Goal: among 11 crystals that contain hafnium, one with a bulk modulus of 194 GPa, within 5 GPa. The bulk modulus is calculated per candidate with PBEsol in VASP. The following table gives the volume per atom of the candidates, taken from earlier calculations.

| candidate | structure | volume per atom (Å³) |
|---|---|---|
| HfSnO4 | I4_1md | 12.32 |
| HfTiCd2O6 | R3 | 11.88 |
| HfSi3C4 | Amm2 | 11.67 |
| HfGeSe | P4/nmm | 18.27 |
| HfTiN | Cmmm | 13.52 |
| Hf4C3N | Pm-3m | 11.99 |
| Hf2AlSi2 | Immm | 16.41 |
| HfTiSi4 | F222 | 14.85 |
| Zr2HfTiN2 | Amm2 | 14.64 |
| HfH2 | I4/mmm | 8.43 |
| HfTi2TaN4 | Pmm2 | 10.13 |

Within crystals that contain hafnium, earlier results show that the bulk modulus is mostly lower when the volume per atom is larger. Candidates are chosen with this in mind. First we calculate HfSnO4: the bulk modulus is 208 GPa. Since the value is above the target, the next choice is HfTiN, whose volume per atom is larger at 13.52 Å³. The result is 212 GPa. Against expectation, HfTiN moved the result away from the target. The volume per atom alone does not decide, and the search continues. We need a lower value and therefore a larger volume per atom. The next candidate, Zr2HfTiN2 (14.64 Å³), yields 197 GPa. This is the crystal the search was looking for.